The question addressed was at what share of S replaced by Te the band gap of SiS2 (Ibam) would be 1.21 eV, with a tolerance of 0.20 eV. It was answered by a series of rev-vdW-DF2 calculations in VASP. Runs were possible only at the following settings: 0, 12.5, 50, 75 and 100 %.

The search began at 75 %, where the result was 0.53 eV. This was lower than the target. A single result did not show in which direction to move, so the calculation was repeated at 12.5 %, which gave 1.90 eV. The last two results, joined by a straight line, pointed to roughly 44 %. Since 50 % was the nearest available setting, the run was made there, giving 0.76 eV. The target of 1.21 eV lay between the results for the neighbouring settings 12.5 % and 50 %, but neither came within the tolerance. The closer of the two was 50 %, with 0.76 eV. A straight-line interpolation between the two results placed the target at about 35 %.